### Searching among crystals of four elements for a wanted density

Using PBE+D4 in CP2K, we calculate the density of 14 crystals of four elements one by one until a value of 4.204 g/cm³, within 0.200 g/cm³, turns up. Below, each candidate appears with its mean atomic mass, which is already known.

| candidate | mean atomic mass (u) |
|---|---|
| K2NaSbS4 (I-42m) | 43.9 |
| AlInSbAs (Pmm2) | 84.6 |
| Al3GaAs3P (Amm2) | 50.8 |
| CaCdAsCl (P-6m2) | 65.7 |
| LaSbBr2N2 (Pmm2) | 74.7 |
| Cd3HgSe2S2 (P3m1) | 95.0 |
| BaBiIO2 (Cmcm) | 101.0 |
| AgBiTeO (P4/nmm) | 115.1 |
| NaAg2PS4 (P-42c) | 49.7 |
| Al3Ga4P3N4 (Cm) | 36.3 |
| Al2Ga2As3P (Cm) | 56.1 |
| In4TeSeS2 (R3m) | 91.2 |
| In4SbAsP2 (Pmm2) | 89.7 |
| Li4CS6O (P31m) | 20.7 |

We choose candidates with one rule in mind: in earlier results for crystals of four elements, those with a higher mean atomic mass mostly had a higher density.

Candidate one: In4TeSeS2. Result: 5.216 g/cm³. That result is too high, so a crystal with a lower mean atomic mass comes next: LaSbBr2N2, whose mean atomic mass is 74.7 u. It gives 5.051 g/cm³. The last value is too high. A lower mean atomic mass points to Al2Ga2As3P, at 56.1 u, which gives 4.200 g/cm³. With 4.200 g/cm³, Al2Ga2As3P is close enough to 4.204 g/cm³, and the search ends after three runs.